## Search over pressure for a target volume per atom in H4CSN2 (P2_1/c)

The task is to find the pressure at which the volume per atom of H4CSN2 (P2_1/c) reaches 11.5 Å³, within 0.1 Å³, using PET-MAD-S 1.6+D3(BJ) calculations in UPET 0.3.1. Runs are possible at 0, 2, 4 and 8 GPa only, so the answer has to be one of these settings.

At 8 GPa, the first run yields 8.7 Å³. The value so far is too low. Since pressure lowers the volume per atom, the next setting is 2 GPa, which gives 10.3 Å³.

Further along in the same direction, the run at 0 GPa gives 11.4 Å³. That result lies close enough to 11.5 Å³, so no further run is needed.